Runs with PBEsol in VASP search for the biaxial strain in the (001) plane that brings the volume per atom of NbInO4 (Cmmm) to 12.49 Å³, within 0.03 Å³. Runs are possible only at -1, 0, +1 and +2 %.

The first run, at −1 %, gives 12.16 Å³. The value so far is too low. Since stretching a crystal usually gives it more volume, the next setting is +1 %. It gives 12.50 Å³. Close enough to 12.49 Å³. The search stops after two runs.